**Crystals that contain niobium selected by formation energy**

Among 9 crystals that contain niobium, one with a formation energy of −1.144 eV/atom within 0.100 eV/atom is sought. Candidates are calculated one after another using LDA in SIESTA. The mean nearest-neighbour distance of every candidate is known from earlier calculations and is given in the following table.

```
candidate     structure  mean nearest-neighbour distance (Å)
Nb2Mo2TeSe6S       P3m1                                2.553
ZrNb3N4            C2/m                                2.162
TiNbAl6            Cmmm                                2.669
NbBiSe4          Pmn2_1                                2.605
ZrNb3Si4           Pmm2                                2.594
Na2TaNbO6        P4/mmm                                2.119
TaNbP2               C2                                2.498
HfNb3             P-6m2                                2.874
HfNbO4         I4_1/amd                                2.140
```

Earlier calculations on crystals that contain niobium indicate that mean nearest-neighbour distance and formation energy mostly rise together: a larger mean nearest-neighbour distance usually accompanies a higher formation energy. The candidates are chosen accordingly.

1. Calculated first, HfNbO4 has a formation energy of −3.414 eV/atom.
2. The value lies below the target. The search therefore moves to NbBiSe4, with a larger mean nearest-neighbour distance of 2.605 Å, and obtains −0.519 eV/atom.
3. A linear estimate from the last two results puts the target near a mean nearest-neighbour distance of 2.505 Å. The nearest remaining candidate is TaNbP2, at 2.498 Å, which yields −1.088 eV/atom.

TaNbP2 meets the target with −1.088 eV/atom, after three runs.